This page records a search among 8 crystals of space group Cm for a formation energy of -0.482 eV/atom, within 0.010 eV/atom. Each candidate is calculated in turn with revPBE+D3(BJ) in CP2K.

The mean nearest-neighbour distance of each candidate, known from earlier calculations, is listed in the table below.

\begin{tabular}{lr}
\hline
candidate & mean nearest-neighbour distance (Å) \\
\hline
AlGa3In2P6 & 2.37 \\
Ge2SnPbAs2P2 & 2.55 \\
AlIn2AsP2 & 2.44 \\
AlB2AsN2 & 1.62 \\
GeSnAsP & 2.54 \\
GaInP2 & 2.40 \\
AlGaIn4As2P4 & 2.45 \\
GaIn2Sb2P & 2.53 \\
\hline
\end{tabular}

For crystals of space group Cm, earlier results indicate that the formation energy is mostly higher when the mean nearest-neighbour distance is larger. This trend was applied when selecting candidates. For GeSnAsP, the first candidate, a formation energy of -0.020 eV/atom is calculated. Since the value is too high, a smaller mean nearest-neighbour distance is looked for. AlB2AsN2 (1.62 Å) is chosen and gives -0.489 eV/atom. This crystal matches the target of -0.482 eV/atom within the tolerance and is taken as the result of the search.